Of 15 crystals that contain platinum, one with a density of 7.3 g/cm³, within 0.3 g/cm³, is sought. Each candidate is calculated in turn with PBEsol in Quantum ESPRESSO. The table gives the known mean atomic mass of each candidate.

| candidate | mean atomic mass (u) |
|---|---|
| ZnPt (WC type) | 130.23 |
| TiCuPtRu (Pmmm) | 101.89 |
| Fe3Ni4Pt (R-3m) | 74.67 |
| Ni3Pd2PtRu2 (Pmm2) | 98.27 |
| CoNi3PdPt3 (P-4m2) | 115.83 |
| Al4Ni3Cu2Pt (P3m1) | 60.62 |
| PtGe (wurtzite) | 133.86 |
| Al3NiPtRu (P4mm) | 72.63 |
| CoPtIrRuSi8 (Pmm2) | 64.33 |
| PtTeS (P3m1) | 118.25 |
| CoPtO2 (R-3m) | 71.50 |
| Fe2Co3Pt3 (P4mm) | 109.22 |
| ZrPtSi2 (Pmc2_1) | 85.62 |
| Al8Cu3Pt (C222) | 50.13 |
| PdPt3As8 (R-3) | 107.59 |

The choice is guided by earlier results for crystals that contain platinum, in which those with a higher mean atomic mass mostly also have a higher density.

First candidate: PdPt3As8, with a density of 10.0 g/cm³.

Too high, so a crystal with a lower mean atomic mass is next: ZrPtSi2, with mean atomic mass 85.62 u. It gives 8.8 g/cm³.

A straight line through the last two results puts the target at a mean atomic mass of about 58.16 u. Nearest among those left: Al4Ni3Cu2Pt (60.62 u), which gives 7.4 g/cm³.

The target is 7.3 g/cm³, and this crystal meets it. Total: three runs.